Strain along [0001] under uniaxial stress as a control on the minimum optical phonon frequency of TiSiC2 (P3m1)

At which strain along [0001] under uniaxial stress would the minimum optical phonon frequency of TiSiC2 (P3m1) come to 104 cm⁻¹, within 1 cm⁻¹? We answered this with PBE runs in the unnamed plane-wave code. The search was limited to the settings for which runs were possible, namely -3, -2, -1 and 0 %.

We started at 0 %, which gave 95 cm⁻¹.

Because the first run, at an extreme setting, already gave a value that was too low, the search could only move in one direction. −2 % came next and gave 104 cm⁻¹.

This was within the tolerance, and the search ended after two runs.